# Finding the right ionisation energy among films with (100) faces

This section looks for a crystal among 14 films with (100) faces whose ionisation energy is 7.408 eV, give or take 0.200 eV. Candidates are calculated one by one with PBE in SIESTA. All calculations start from structures that had already been relaxed with PBEsol. For reference, the following table lists the band gap of each candidate, taken from earlier calculations.

\begin{tabular}{lrrr}
\hline
candidate & crystal structure & film & band gap (eV) \\
\hline
Cs3Rb3IBr2Cl3(100) & Cmm2 & 8.7 Å & 4.059 \\
SiO2(100) & – & 10 Å, O at the surface & 4.533 \\
Zn2SeS(100) & Pmn2\_1 & 3.9 Å & 3.488 \\
ZnSiN2(100) & Pna2\_1 & 10.5 Å & 2.135 \\
Sc2InN3(100) & C2/m & 13.6 Å & 0.805 \\
HfO2(100) & rutile & 7.2 Å & 3.832 \\
GeSnO4(100) & Pmn2\_1 & 6.1 Å & 1.291 \\
Cd5TeSe2S2(100) & I-4m2 & 6.5 Å & 1.369 \\
NaMgF3(100) & Pnma & 11.0 Å & 5.974 \\
Ga3In2As5(100) & I-4m2 & 8.2 Å & 0.996 \\
Sc5InN6(100) & C2/m & 14.3 Å & 0.145 \\
Sc3Al2N5(100) & C2/m & 13.2 Å & 0.922 \\
LiGaSeS(100) & Pmn2\_1 & 7.8 Å & 2.272 \\
SrLaGaO4(100) & I4mm & 7.7 Å & 2.916 \\
\hline
\end{tabular}

For films with (100) faces, a larger band gap has mostly gone along with a higher ionisation energy in earlier results. That trend guides which candidate to try.

1. Our first calculation, for LiGaSeS(100), yields 5.757 eV.
2. Since the result is below the target, the next candidate should have a larger band gap. We pick HfO2(100) (3.832 eV), which gives 7.418 eV.

This is the crystal we were looking for, so the search stops here.